The aim here is to find the strain along [100] under uniaxial stress at which the minimum direct gap of Si3Ge3N8 (Pm) comes to 4.831 eV, within 0.007 eV. Each step is an HSE06@PBE calculation run in GPAW 26.7.0. Note for reference: the atomic positions and cells were relaxed with PBEsol before these calculations were run. Since calculations could be done at -1.5, -0.75, 0, +0.75 and +1.5 % only, the question must be answered among these values.

At -1.5 %, the starting point, the result is 4.966 eV. Too high at the outermost setting: the remaining candidates all lie on one side. Moving to 0 %, we obtain 4.922 eV. Still short of the target, we push on to +0.75 %, where the result is 4.881 eV. Fitting a straight line to the last two runs puts the target at about +1.66 %. We take +1.5 %, as close as we can get, and find 4.830 eV. That is close enough to 4.831 eV, and the search stops after four runs.